We sought, among 14 crystals of space group P1, a crystal with a band gap of 3.085 eV, within 0.200 eV. The band gap was calculated for one candidate at a time with r2SCAN in VASP.

Each candidate's mean nearest-neighbour distance is already known from earlier calculations, and the values are tabulated as follows.

| candidate | mean nearest-neighbour distance (Å) |
|---|---|
| Zn4TeSe2S | 2.420 |
| Zn2Sn2SbAsP2 | 2.460 |
| Al3Ga5P4N4 | 2.041 |
| HfSi2GeO8 | 1.784 |
| TiSiSnO6 | 1.714 |
| La9Pd4Pt2 | 3.000 |
| Ta3NbV2N3 | 2.074 |
| AlGa6InN8 | 1.938 |
| PtSn3P2 | 2.521 |
| CdCu2GeTe4 | 2.593 |
| Al4Cu4Te3SeS4 | 2.370 |
| Rb2Au2ICl5 | 2.571 |
| TaNb5O15 | 1.919 |
| AlGaAsN | 2.062 |

The choice of the next candidate draws on earlier results for crystals of space group P1, in which a larger mean nearest-neighbour distance was mostly accompanied by a smaller band gap.

1. Starting with AlGaAsN, the calculated band gap is 0.000 eV.
2. Since the result is too low, a candidate with a smaller mean nearest-neighbour distance was selected, namely TiSiSnO6 (1.714 Å), which gives 4.006 eV.
3. The last two results, connected by a straight line, point to a mean nearest-neighbour distance of around 1.794 Å. Of those remaining, HfSi2GeO8 lies nearest at 1.784 Å and yields 4.545 eV.
4. That HfSi2GeO8 lies further from the target than expected shows that the mean nearest-neighbour distance is not all that matters. Being above the target, this result points to a larger mean nearest-neighbour distance. Al3Ga5P4N4, with 2.041 Å, was therefore calculated next and gives 0.784 eV.
5. Joining the last two points by a straight line suggests a mean nearest-neighbour distance of roughly 1.884 Å. We therefore calculated TaNb5O15 (1.919 Å), the closest of those left, obtaining 3.060 eV.

This crystal is therefore the one sought, and the search ends here.